### Which strain along [001] under uniaxial stress gives the target density for Zr2HfTiO8 (I-4)

The target was a density of 6.47 g/cm³ for Zr2HfTiO8 (I-4), with a tolerance of 0.01 g/cm³, and the setting to find was the strain along [001] under uniaxial stress. All runs used PET-OMat-S in UPET. The calculations could only be run at 0, +1, +2 and +3 %.

I started at 0 %, which gave 6.61 g/cm³. The result so far was too high, and stretching a crystal usually lowers its density. That pointed to +2 % as the next setting, which gave 6.52 g/cm³.

A linear estimate from the previous two points gave about +3.1 %. I ran the nearest available setting, +3 %, which gave 6.48 g/cm³. With that run inside the tolerance, the search was complete after three runs.